At which biaxial strain in the (001) plane does TaWMo2P4 (Pmm2) have a mean nearest-neighbour distance of 2.4846 Å, to within 0.0020 Å? We address this with RPBE calculations in SIESTA. Only the settings -1.6, -0.8, 0, +0.8 and +1.6 % were available for the runs.

A first calculation at 0 % returns 2.4883 Å. The result so far is too high. It is known that stretching a crystal usually moves its atoms apart. The next run therefore uses -0.8 %. It gives 2.4794 Å. The settings -0.8 % and 0 % are neighbours, and their results bracket the target of 2.4846 Å. Both results miss the tolerance. The closest result, 2.4883 Å, comes from 0 %. Interpolating linearly between the two gives an estimate of about -0.33 %.